## Which of the crystals with the rutile structure has the wanted band gap

The question is which of the 8 crystals with the rutile structure reaches a band gap of 2.0 eV within 0.2 eV. Each candidate gets its own calculation with revPBE in FLEUR. The structures were not relaxed with the method used here. They were relaxed with PBEsol first.

The mean atomic mass of each candidate is listed below. These values are already known.

```json
[
  {"candidate": "MgH2", "mean atomic mass (u)": 9},
  {"candidate": "MgCl2", "mean atomic mass (u)": 32},
  {"candidate": "GeO2", "mean atomic mass (u)": 35},
  {"candidate": "MgF2", "mean atomic mass (u)": 21},
  {"candidate": "HgH2", "mean atomic mass (u)": 68},
  {"candidate": "RuO2", "mean atomic mass (u)": 44},
  {"candidate": "SnO2", "mean atomic mass (u)": 50},
  {"candidate": "TiO2", "mean atomic mass (u)": 27}
]
```

The candidates are crystals with the rutile structure. In earlier results for such crystals, a higher mean atomic mass mostly went with a smaller band gap. This rule guides the search.

RuO2 goes first and gives 0.0 eV. Since this falls short of the target, the search moves to a lower mean atomic mass. TiO2 has 27 u and gives 1.9 eV. This crystal meets the target of 2.0 eV. The search stops here.